This section records a search for the strain along [0001] under uniaxial stress that brings the band gap of InAlN2 (R3m) to 0.473 eV, with a tolerance of 0.010 eV. All runs use PBE+D3 in CP2K 2026.2. Calculations are available only at the following settings: -1.6, -0.8, 0, +0.8 and +1.6 %.

At -0.8 %, the first run yields 0.589 eV. Too high so far. To find out which way to move, a second run is made at -1.6 %, and it yields 0.643 eV. Drawing a straight line through the last two results gives about +0.92 % for the target. The run is made at +0.8 %, the nearest available setting, and yields 0.468 eV. The result agrees with the target of 0.473 eV within the tolerance, so the search stops here.